Work function of Re3N (P-6m2) as a function of thickness of a film with (11-20) faces

Sought here is the thickness of a film with (11-20) faces at which Re3N (P-6m2) attains a work function of 4.699 eV, within 0.010 eV, as calculated with PBEsol in VASP. Runs are restricted to 4.2, 5.6, 7 and 8.4 Å, and no intermediate settings can be computed.

The first run, at 7 Å, gives 4.823 eV. The result exceeds the target. To find which way to move, a second run is made at 4.2 Å, with 4.607 eV. With the target bracketed by 4.2 Å and 7 Å, the run at 5.6 Å follows, giving 4.705 eV. With this, the search is complete after three runs.

The table below gives every run in the order of execution.

| thickness (Å) | work function (eV) |
|---|---|
| 7 | 4.823 |
| 4.2 | 4.607 |
| 5.6 | 4.705 |